**Band gap of crystals that contain bismuth: locating a target value**

Which of the 10 crystals that contain bismuth has a band gap of 0.444 eV, within 0.100 eV, is found by calculating candidates in turn with G0W0@PBE in VASP. Before these calculations, the structures were relaxed with PBE+D3(BJ). The table below gives the known mean atomic mass of each candidate.

```
candidate   structure  mean atomic mass (u)
BiSbTe3           R3m                 142.7
ScBiTe2S          R3m                 108.2
BiTeF          P6_3mc                 118.5
InBiTeSe2         R3m                 121.9
BiSbSe2Br2     P2_1/m                 108.1
BiSbI3Cl3          P3                 102.2
LiBiO2           P4mm                  62.0
BiClO          P4/nmm                  86.8
Bi2S3            R-3m                 102.8
Bi2Se3           R-3m                 131.0
```

For crystals that contain bismuth, earlier results indicate that the band gap is mostly smaller where the mean atomic mass is higher. The choice of candidates follows this trend.

We start with BiSbTe3. The result is 0.274 eV. To raise the result, Bi2Se3 is taken next, with a lower mean atomic mass of 131.0 u. It gives 0.411 eV. This is the crystal that was looked for. The search took two runs.